# Tuning the volume per atom of Ba2I2O (Cmmm) by strain along [010] under uniaxial stress

Target: a volume per atom of 36.414 Å³ for Ba2I2O (Cmmm), within 0.030 Å³. Setting: strain along [010] under uniaxial stress. Method: PBE in Quantum ESPRESSO 7.5. Calculations are available only at -2, -1, 0, +1 and +2 %.

We start at 0 %. This gives 36.111 Å³. The current result is too low. It is known that stretching a crystal usually gives it more volume. The search therefore moves to +1 %, which gives 36.272 Å³. Drawing a straight line through the last two results points to about +1.9 %. At the nearest setting, +2 %, the result is 36.432 Å³. This is within the tolerance of the target, so the search stops.